Which of 12 crystals of space group R3m that contain selenium has a density of 5.55 g/cm³, within 0.20 g/cm³? The density is calculated with SCAN in VASP, one candidate at a time. The mean atomic mass of each candidate is already known and is listed in the table below.

```json
[
  {"candidate": "Ca2TeSe", "mean atomic mass (u)": 71.68},
  {"candidate": "Ge2TeSe", "mean atomic mass (u)": 87.96},
  {"candidate": "Cd2SeS", "mean atomic mass (u)": 83.96},
  {"candidate": "Bi3AsSe3", "mean atomic mass (u)": 134.11},
  {"candidate": "Mg2SeS", "mean atomic mass (u)": 39.91},
  {"candidate": "MgZnSeS", "mean atomic mass (u)": 50.18},
  {"candidate": "CdHgSeS", "mean atomic mass (u)": 106.01},
  {"candidate": "Pb5Se4S", "mean atomic mass (u)": 138.39},
  {"candidate": "Hg2SeS", "mean atomic mass (u)": 128.05},
  {"candidate": "SnPbSeS", "mean atomic mass (u)": 109.24},
  {"candidate": "Zn2Cd2Te3Se", "mean atomic mass (u)": 102.17},
  {"candidate": "Mg2Cd2Te3Se", "mean atomic mass (u)": 91.90}
]
```

Earlier data on crystals of space group R3m that contain selenium show a tendency that helps here. Those with a higher mean atomic mass mostly also have a higher density, and the next candidate is chosen accordingly.

The first calculation, for Mg2SeS, gives a density of 2.74 g/cm³. The result falls short, and the next choice is Mg2Cd2Te3Se, whose mean atomic mass of 91.90 u is higher. It yields 4.70 g/cm³. A linear estimate through the last two results gives a mean atomic mass of about 114.45 u. Next is SnPbSeS, with 109.24 u, the closest among the remaining candidates. The result is 6.64 g/cm³. The last two points, on a straight line, reach the target at a mean atomic mass near 99.50 u. The nearest candidate still untried is Zn2Cd2Te3Se (102.17 u), which gives 5.69 g/cm³. The search ends with this crystal, after four runs.